### Screening crystals of space group I-4m2 by formation energy

Which of the 11 crystals of space group I-4m2 reaches a formation energy of -0.41 eV/atom, within 0.10 eV/atom, follows from calculations with PBE in SIESTA, run for one candidate at a time.

Each candidate comes with a known mean atomic mass, given below.

\begin{tabular}{lr}
\hline
candidate & mean atomic mass (u) \\
\hline
NbSi2BiO8 & 40.5 \\
GaTlF4 & 58.3 \\
In5Sb4As & 113.6 \\
Zr2SiPbO8 & 45.5 \\
Mg2VBiN4 & 45.6 \\
NbNiRuSi2 & 61.8 \\
YTaO4 & 55.6 \\
GaPb & 138.5 \\
Ge4Sn & 81.8 \\
TaSi & 104.5 \\
ScTaO4 & 48.3 \\
\hline
\end{tabular}

Among crystals of space group I-4m2, a higher mean atomic mass mostly goes with a higher formation energy, according to earlier results. The search uses this to choose candidates. Starting with NbSi2BiO8, the search obtains -2.22 eV/atom. That is too low, so the next candidate has a higher mean atomic mass: Ge4Sn, with a mean atomic mass of 81.8 u. It gives 0.04 eV/atom. The result exceeds the target. The search moves to a lower mean atomic mass and takes NbNiRuSi2 (61.8 u), which gives -0.47 eV/atom. With this match, the search concludes after three runs.